### Na2S (antifluorite): setting the Debye temperature by varying the biaxial strain in the (110) plane

For Na2S (antifluorite), the biaxial strain in the (110) plane is sought at which the Debye temperature comes to 365.7 K (within 0.7 K). Calculations with PBEsol in Quantum ESPRESSO 7.5 were used for this. Calculations can be carried out at -3, -1.5, 0, +1.5 and +3 % only.

A first calculation was made at +1.5 %, giving 358.2 K. Too low a value is obtained. To find the direction, a further run was made at +3 %, with a result of 353.0 K. A straight line through the last two runs reaches the target at about −0.7 %. The nearest available setting is 0 %, which gives 362.3 K. From a straight line through the two most recent results, the target should be met near −1.1 %. The run was made at −1.5 %, the nearest possible setting, giving 365.7 K. This falls within the tolerance, so the search is complete after four runs.